This entry records a search among 12 crystals that contain antimony for one with an effective hole mass of 1.611 mₑ, to within 0.060 mₑ. Candidates are calculated one after another using PBEsol in VASP. The minimum direct gap of each candidate is known from earlier calculations and is listed below.

```json
[
  {"candidate": "Sr4Sb2O", "structure": "I4/mmm", "minimum direct gap (eV)": 1.0},
  {"candidate": "Al2SbAs", "structure": "C222", "minimum direct gap (eV)": 1.0},
  {"candidate": "LaIn2SbO6", "structure": "R32", "minimum direct gap (eV)": 1.4},
  {"candidate": "InB4Sb4P", "structure": "I-4", "minimum direct gap (eV)": 1.1},
  {"candidate": "Pt4SbP7", "structure": "R3", "minimum direct gap (eV)": 1.3},
  {"candidate": "LaIn2SbO6", "structure": "P-3m1", "minimum direct gap (eV)": 2.3},
  {"candidate": "LaSbO4", "structure": "Pbcn", "minimum direct gap (eV)": 3.1},
  {"candidate": "Al8Sb4As3P", "structure": "C2", "minimum direct gap (eV)": 1.1},
  {"candidate": "AlGa3SbP3", "structure": "R3m", "minimum direct gap (eV)": 0.4},
  {"candidate": "ZrCoSb", "structure": "half-Heusler", "minimum direct gap (eV)": 1.8},
  {"candidate": "BaTaSbO6", "structure": "P312", "minimum direct gap (eV)": 2.7},
  {"candidate": "Mg6SbPN2", "structure": "P4/mmm", "minimum direct gap (eV)": 1.2}
]
```

Previous results for crystals that contain antimony point to a common tendency, namely that a larger minimum direct gap mostly accompanies a larger effective hole mass. This informs the choice.

First, AlGa3SbP3 was calculated, giving 0.177 mₑ.

Too low. Following the rule of thumb, LaIn2SbO6 (P-3m1) was chosen next for its larger minimum direct gap of 2.3 eV, and it gave 1.614 mₑ.

The result matches the target of 1.611 mₑ, so this is the crystal that was looked for. The search took two runs.